For Sb4Te3S3 (Immm) we search for the pressure that gives a lattice parameter b of 5.9087 Å within 0.0100 Å. Each run is a PBEsol calculation in CP2K. Calculations can be done at 0, 2, 4 and 8 GPa, and at no other setting.

At 0 GPa the result is 6.0541 Å. Our last value was too high, and since pressure usually shortens the lattice parameters, we know where to look next. The run at 2 GPa gives 5.9659 Å. The linear estimate from the two latest results is about 3.3 GPa. At 4 GPa, the nearest available setting, the result is 5.9029 Å. The result lies within the tolerance, and we stop the search at this point.